# Matching a target band gap among crystals that contain sodium

Among 11 crystals that contain sodium, one with a band gap of 6.4 eV, within 0.2 eV, was sought. Candidates were calculated one after another with PBEsol+D3(BJ), using GPAW 26.7.0.

The mean nearest-neighbour distance of each candidate, known from earlier calculations, was as follows.

```json
[
  {"candidate": "NaInF4 (R-3m)", "mean nearest-neighbour distance (Å)": 2.17},
  {"candidate": "NaF (rock salt)", "mean nearest-neighbour distance (Å)": 2.28},
  {"candidate": "NaSbF6 (R-3)", "mean nearest-neighbour distance (Å)": 1.94},
  {"candidate": "NaInS2 (R-3m)", "mean nearest-neighbour distance (Å)": 2.66},
  {"candidate": "NaICl2 (R-3m)", "mean nearest-neighbour distance (Å)": 2.69},
  {"candidate": "Na2BrCl (R-3m)", "mean nearest-neighbour distance (Å)": 2.80},
  {"candidate": "Na3ClO (Pm-3m)", "mean nearest-neighbour distance (Å)": 2.39},
  {"candidate": "CsRbNa2Be2F8 (P3)", "mean nearest-neighbour distance (Å)": 1.84},
  {"candidate": "Na3LiO2 (Pn-3m)", "mean nearest-neighbour distance (Å)": 2.29},
  {"candidate": "NaLiS2 (P6_3/mmc)", "mean nearest-neighbour distance (Å)": 2.40},
  {"candidate": "NaAlSi (P4/nmm)", "mean nearest-neighbour distance (Å)": 2.70}
]
```

The search was guided by a trend seen earlier for crystals that contain sodium: where the mean nearest-neighbour distance was larger, the band gap was mostly smaller. NaInS2 was calculated first. Its band gap was 1.8 eV. A candidate with a smaller mean nearest-neighbour distance was needed because the result was too low. NaSbF6, with 1.94 Å, gave 5.3 eV. The value lay below the target, so CsRbNa2Be2F8, with a smaller mean nearest-neighbour distance (1.84 Å), followed. It gave 6.3 eV. The search ended here, since this was the crystal that had been sought.